Here we want to know what biaxial strain in the (001) plane brings the volume per atom of Ti4MnFeO8 (F-43m) to 10.826 Å³, within a tolerance of 0.010 Å³. Each step is a calculation with PBEsol using VASP. Keep in mind that runs can only be done at the following settings: -2, -1, 0, +1 and +2 %.

Our first try is at 0 %, and it gives 10.709 Å³. So far the value is too low. Since stretching a crystal usually gives it more volume, the next setting should lie on the side this points to, so we try +2 %. It gives 10.831 Å³. That is within the tolerance of the target, so the search is finished. To hit 10.826 Å³ exactly, interpolation between the runs points to a setting of about +1.92 %.